**Finding the pressure that gives Si7GeC6 (Cm) the wanted density**

Here's a search for the pressure at which Si7GeC6 (Cm) has a density of 3.473 g/cm³ (tolerance 0.010 g/cm³). All runs are r2SCAN, done in VASP 6.6.1. Runs are limited to 0, 2, 4 and 8 GPa, and no other settings are available.

I started at 0 GPa and got 3.347 g/cm³. The value so far is too low. Since pressure raises the density, the next setting to try is 4 GPa, which gave 3.471 g/cm³. This one is inside the tolerance, which ends the search.